### The band gap of CdI2 (single layer) as a function of biaxial strain in its plane, with a search for a target value

I look for the biaxial strain in its plane at which the band gap of CdI2 (single layer) comes to 2.45 eV, within 0.01 eV, using PBEsol in GPAW. Runs were possible only at 0, +0.75, +1.5 and +2.25 %, so the answer is limited to these settings.

My first run is at +0.75 % and yields 2.49 eV. The result lies above the target, but the direction is not yet clear from one run, so I try +1.5 %. That gives 2.52 eV. The last two runs, joined by a straight line, point to about -0.25 %. I take 0 % as the nearest setting and obtain 2.45 eV. This falls within the tolerance, so I ended the search.

The following table gives every run from the steps above, listed in the order I ran them.

| strain (%) | band gap (eV) |
|---|---|
| 0.75 | 2.49 |
| 1.5 | 2.52 |
| 0 | 2.45 |